# Matching a desired formation energy within a set of crystals that contain calcium

The question here is which of 8 crystals that contain calcium has a formation energy of -0.7887 eV/atom, to within 0.0600 eV/atom. I calculated the formation energy of the candidates one after another with PBEsol, using Quantum ESPRESSO. For all candidates the mean atomic mass is available beforehand. I list it in the following table.

```json
[
  {"candidate": "CaSO4 (P6_222)", "mean atomic mass (u)": 23},
  {"candidate": "CaBr2 (fluorite)", "mean atomic mass (u)": 67},
  {"candidate": "Ca4OF6 (P4_2/nmc)", "mean atomic mass (u)": 26},
  {"candidate": "CaHF (half-Heusler)", "mean atomic mass (u)": 20},
  {"candidate": "Ca4AsPO (P4/mmm)", "mean atomic mass (u)": 40},
  {"candidate": "CaZrPt4 (F-43m)", "mean atomic mass (u)": 152},
  {"candidate": "BaCaZrHfO6 (Pmmm)", "mean atomic mass (u)": 54},
  {"candidate": "CaMgCr4O8 (F-43m)", "mean atomic mass (u)": 29}
]
```

The choice of candidates was guided by earlier results for crystals that contain calcium, in which a higher mean atomic mass was mostly accompanied by a higher formation energy. The search opened with BaCaZrHfO6, which yielded -3.3478 eV/atom. With the result too low, I selected CaZrPt4, which has a higher mean atomic mass of 152 u. It yielded -0.8108 eV/atom. This matches the target of -0.7887 eV/atom within the tolerance, so the search ended here after two runs.